**Searching crystals that contain cobalt for a wanted volume per atom**

Here we have 9 crystals that contain cobalt, and we look for one with a volume per atom of 12.12 Å³, within 0.10 Å³. The volume per atom is calculated for one candidate at a time with PBEsol in the unnamed plane-wave code. Before we start, the table shows the known mean atomic mass of every candidate.

| candidate | structure | mean atomic mass (u) |
|---|---|---|
| Co3Ru4 | R-3m | 83.01 |
| Co2NiPt5 | I4/mmm | 143.99 |
| TiAlCoRu | F-43m | 58.71 |
| Co3RuSi3Ge | R3 | 54.34 |
| Mn2Fe2CoNiPt2 | Pc | 91.17 |
| FeCoNi | P3m1 | 57.82 |
| Co3PtSi3Ge | R3 | 66.10 |
| InCo4Sn2Sb | I4/mmm | 88.72 |
| ZrCoSi2Ge2 | C2 | 58.60 |

Earlier results for crystals that contain cobalt show that those with a higher mean atomic mass mostly have a larger volume per atom. We use this to guide our choice.

The first candidate is Co2NiPt5, which gives 13.54 Å³. That is too high, so next we try a crystal with a lower mean atomic mass: Mn2Fe2CoNiPt2, whose mean atomic mass is 91.17 u. It gives 12.56 Å³. A straight line through the last two results puts the target at a mean atomic mass of about 67.45 u. Of the crystals left, Co3PtSi3Ge comes nearest, with 66.10 u, and it gives 11.79 Å³. A linear estimate based on the last two results points to a mean atomic mass of about 76.84 u. We pick Co3Ru4, whose mean atomic mass of 83.01 u is nearest among the remaining crystals, and get 12.14 Å³. So this is the crystal we were looking for, and the search stops here after four runs.